**Which of the films that contain oxygen has the ionisation energy we want**

I looked for a crystal with an ionisation energy of 2.294 eV, within 0.200 eV, among 10 films that contain oxygen, working through them one at a time with r2SCAN in VASP.

The table below lists the mean nearest-neighbour distance of each candidate, taken from earlier calculations.

```
candidate      crystal structure    film  mean nearest-neighbour distance (Å)
ZrGeO4(100)                 Cmmm   6.5 Å                                1.885
NaSbO2(110)                 C2/c   9.2 Å                                2.049
BiVO4(001)                I4_1/a  11.6 Å                                1.823
CuBiSeO(100)              P4/nmm   9.7 Å                                2.297
Cs2O(11-20)                 R-3m  10.3 Å                                2.710
CaTiO3(001)                 Pnma   8.0 Å                                1.969
LuInO3(0001)                 R-3   9.8 Å                                2.117
PbO2(100)                 rutile  12.5 Å                                2.150
NbVO5(010)                    Cm   5.6 Å                                1.741
ScInO3(11-20)               P3m1  11.8 Å                                2.080
```

In earlier results for films that contain oxygen, the ones with a larger mean nearest-neighbour distance mostly have a lower ionisation energy, so I picked candidates with that in mind.

For PbO2(100), the first one I calculated, the result was 7.889 eV.

Since the result was above the target, I moved to Cs2O(11-20), with a larger mean nearest-neighbour distance of 2.710 Å, and got 2.165 eV.

That matches 2.294 eV, so this crystal is the one the search was after.